The task is to find the biaxial strain in the (100) plane at which ZrTi2Pb3O9 (Pmm2) has a volume per atom of 12.885 Å³, within 0.040 Å³, using LDA in VASP 6.6.1. Calculations are available only at -1.5, 0, +1.5 and +3 %.

The first result, at +1.5 %, is 13.124 Å³. The value so far is too high. Since stretching a crystal usually gives it more volume, the next setting is 0 %, which gives 12.884 Å³. The search therefore ends, since the result is within the tolerance. Interpolation between the runs puts exactly 12.885 Å³ at about +0.01 %.